We looked for the biaxial strain in the (001) plane at which the volume per atom of AlGa5As6 (Cm) comes to 23.67 Å³, give or take 0.05 Å³. All runs were done with GFN1-xTB in tblite. Keep in mind that results exist only at -1.5, -0.75, 0, +0.75 and +1.5 %.

Starting at -0.75 %, we get 23.40 Å³.

The value so far is too low. Since stretching a crystal usually gives it more volume, the next setting to try is 0 %, which gives 23.66 Å³. That result is within the tolerance, which ends the search.